### Finding a target work function in films with (100) faces that contain gallium

Which of 12 films with (100) faces that contain gallium has a work function of 3.16 eV, within 0.04 eV? We calculate the work function one candidate at a time with PBEsol in the unnamed plane-wave code. Earlier calculations provide the following values of mean nearest-neighbour distance for the candidates.

| candidate | crystal structure | film | mean nearest-neighbour distance (Å) |
|---|---|---|---|
| GaSbP2(100) | Ima2 | 9.6 Å | 2.395 |
| YGa3Pt(100) | I-4m2 | 8.1 Å | 2.610 |
| HfTiGa2As2(100) | C2 | 8.9 Å | 2.632 |
| Ga2Pd4PbSb(100) | – | 7 Å, Pb at the surface | 2.533 |
| Ga2In7Ru3(100) | – | 10 Å, Ga at the surface | 2.604 |
| GaNi7P2(100) | I4/mmm | 3.6 Å | 2.220 |
| Ga5SbAs2P2(100) | Imm2 | 6.0 Å | 2.420 |
| Ga3Sb2N(100) | I-4m2 | 5.8 Å | 2.301 |
| AlGaNi4Re2(100) | C2/m | 7.1 Å | 2.407 |
| Li2Zn5Ga5Cu3Ir5(100) | – | 10 Å, Li at the surface | 2.572 |
| ScMnGa2Ni4(100) | – | 8 Å, Sc at the surface | 2.447 |
| Zr2Ga(100) | I4/mcm | 9.9 Å | 2.735 |

Earlier results show a trend for films with (100) faces that contain gallium. A larger mean nearest-neighbour distance usually comes with a smaller work function. We choose candidates with this in mind.

1. For Li2Zn5Ga5Cu3Ir5(100), the first candidate, the work function is 4.19 eV.
2. This is too high, so we pick a crystal with a larger mean nearest-neighbour distance: Zr2Ga(100), at 2.735 Å. It gives 3.19 eV.

That is the crystal we were after. The search ends.